The target is a minimum direct gap of 1.971 eV for SnPbO2 (Cmc2_1), within 0.010 eV. The setting to vary is the pressure. Each run uses r2SCAN+rVV10 in the unnamed plane-wave code. The available settings are 0, 1.5, 3 and 4.5 GPa, and no others.

At 0 GPa, the first run gives 2.127 eV.
Run one used an end setting and came out too high. That leaves settings on one side only. Next is 1.5 GPa, which gives 2.059 eV.
Draw a straight line through the last two results. It meets the target near 3.4 GPa. So the next run is at 3 GPa, which gives 1.973 eV.
The result is close enough to 1.971 eV. The search ends after three runs.